# Screening crystals that contain scandium for a wanted value of refractive index

I search 14 crystals that contain scandium for a refractive index of 2.048, allowing 0.040. One candidate at a time, I compute the refractive index with PBEsol in VASP.

From earlier calculations, the candidates have the following band gaps.

| candidate | band gap (eV) |
|---|---|
| ScAl2GaN4 (Cm) | 3.01 |
| LiScO2 (P6_3/mmc) | 3.74 |
| ScBO3 (R-3c) | 4.23 |
| ScGaO3 (P3m1) | 2.72 |
| ScAlGa2O6 (R-3) | 3.73 |
| ScAl2InS6 (R3) | 1.89 |
| ScNbSiGeO8 (I-4m2) | 3.13 |
| YSc2Al2N5 (R-3m) | 0.32 |
| Sc2AlInN4 (I-4m2) | 1.34 |
| ScGaCu2O4 (P-3m1) | 1.05 |
| Na2ScH4ClO4 (P4/nmm) | 4.47 |
| MgScGaO4 (R3m) | 3.22 |
| Sc2O3 (R-3) | 4.11 |
| Sc3AlN4 (P-43m) | 2.45 |

In earlier results for crystals that contain scandium, the refractive index is mostly lower when the band gap is larger. This tells me which candidate to try. I begin with ScNbSiGeO8 and get a refractive index of 2.206. Too high. I move to a larger band gap and choose ScAlGa2O6 (3.73 eV), which gives 2.026. The result is within the tolerance, so this is the crystal I wanted.